Search among crystals that contain chromium for a set maximum atomic spin moment

Question: which of 8 crystals that contain chromium has a maximum atomic spin moment of 2.039 μB, within 0.040 μB? The maximum atomic spin moment is calculated for one candidate at a time, with PBEsol in Quantum ESPRESSO 7.5.

Listed here: mean nearest-neighbour distance for every candidate, taken from earlier calculations.

```json
[
  {"candidate": "Mn3Zn4Cr", "structure": "P4/mmm", "mean nearest-neighbour distance (Å)": 2.56},
  {"candidate": "HfTiCrN3", "structure": "I4mm", "mean nearest-neighbour distance (Å)": 2.03},
  {"candidate": "MgCrPBr", "structure": "Pmm2", "mean nearest-neighbour distance (Å)": 2.44},
  {"candidate": "Hf2CrCN2", "structure": "I4mm", "mean nearest-neighbour distance (Å)": 2.11},
  {"candidate": "CrMo2N", "structure": "P6_3/mmc", "mean nearest-neighbour distance (Å)": 2.26},
  {"candidate": "Cr6As5P", "structure": "R32", "mean nearest-neighbour distance (Å)": 2.40},
  {"candidate": "Cr2GaCuSe6", "structure": "R3", "mean nearest-neighbour distance (Å)": 2.41},
  {"candidate": "Cr5Te3S5", "structure": "Cm", "mean nearest-neighbour distance (Å)": 2.45}
]
```

Guide for the choice: in earlier results for crystals that contain chromium, mean nearest-neighbour distance and maximum atomic spin moment mostly rise together.

Beginning with CrMo2N gives 1.271 μB. The result is below target. Next comes MgCrPBr, whose mean nearest-neighbour distance is larger at 2.44 Å, and it gives 3.205 μB. Since the value is too high, a crystal with a smaller mean nearest-neighbour distance is chosen next. This is Cr6As5P, with 2.40 Å, and it gives 2.042 μB. Match found. The search ends with this crystal.